This part of the report searches 9 films with (110) faces for one with an electron affinity of 2.2 eV, within 0.1 eV, and the electron affinity of each candidate is calculated in turn with r2SCAN in GPAW 26.7.0. For each of the candidates, the band gap had already been calculated previously, and the values are listed below.

```json
[
  {"candidate": "GaP(110)", "crystal structure": "zinc blende", "film": "9.7 Å", "band gap (eV)": 1.3},
  {"candidate": "MgO(110)", "crystal structure": "zinc blende", "film": "21.2 Å", "band gap (eV)": 3.7},
  {"candidate": "Cs2IBr(110)", "crystal structure": "P4/mmm", "film": "9.3 Å", "band gap (eV)": 4.3},
  {"candidate": "Ba2YTaO6(110)", "crystal structure": "Fm-3m", "film": "8.9 Å", "band gap (eV)": 2.6},
  {"candidate": "YAuSn(110)", "crystal structure": "half-Heusler", "film": "4.7 Å", "band gap (eV)": 0.4},
  {"candidate": "ZnSe(110)", "crystal structure": "zinc blende", "film": "12.0 Å", "band gap (eV)": 2.3},
  {"candidate": "MgSe(110)", "crystal structure": "zinc blende", "film": "12.6 Å", "band gap (eV)": 3.4},
  {"candidate": "Cs2NaInCl6(110)", "crystal structure": "Fm-3m", "film": "11.1 Å", "band gap (eV)": 3.6},
  {"candidate": "PbS(110)", "crystal structure": "rock salt", "film": "10.4 Å", "band gap (eV)": 0.2}
]
```

Among films with (110) faces, previous results suggest that when the band gap is larger, the electron affinity is mostly smaller, so this relation was used to select candidates.

1. Starting with Ba2YTaO6(110), the electron affinity comes out as 2.8 eV.
2. Because the last result is too high, MgSe(110) was taken next, as its band gap of 3.4 eV is larger, and the calculation gives 3.1 eV.
3. This does not fit the rule of thumb, since the result for MgSe(110) is further from the target, which means that more than the band gap is involved, and the search continues. Because the last result is too high, Cs2IBr(110) was taken next, as its band gap of 4.3 eV is larger, and the calculation gives 1.0 eV.
4. The last two results give a straight line that reaches the target at a band gap of roughly 3.8 eV, and MgO(110), whose band gap of 3.7 eV is nearest among those left, gives 2.1 eV.

Since this result lies within the tolerance, this crystal is the one being looked for, and the search was complete after four runs.